Target: an effective hole mass of 0.424 mₑ, within 0.030 mₑ. Candidates: 9 crystals that contain chlorine. Method: PBEsol in GPAW, one candidate per run.

Earlier calculations provide the following values of minimum direct gap.

| candidate | minimum direct gap (eV) |
|---|---|
| Rb2SeI3Cl3 (R3m) | 1.5 |
| Ca2PCl (R-3m) | 1.6 |
| Cs2CdSnBr2Cl4 (I4/mmm) | 2.2 |
| Na5Br2Cl3 (Immm) | 4.2 |
| Cu2ICl (P3m1) | 0.4 |
| BaCl2 (fluorite) | 5.5 |
| Cs2LiScCl6 (R-3m) | 3.8 |
| CsGeCl3 (R3m) | 1.0 |
| CsRbYTlCl6 (F-43m) | 3.8 |

For crystals that contain chlorine, minimum direct gap and effective hole mass mostly rise together in earlier results. A larger minimum direct gap therefore suggests a larger effective hole mass. For Rb2SeI3Cl3, the first candidate, the effective hole mass is 0.865 mₑ. Since the value is too high, we try Cu2ICl. Its minimum direct gap of 0.4 eV is smaller. The result is 0.441 mₑ. It meets the target within the tolerance. The search ends after two runs.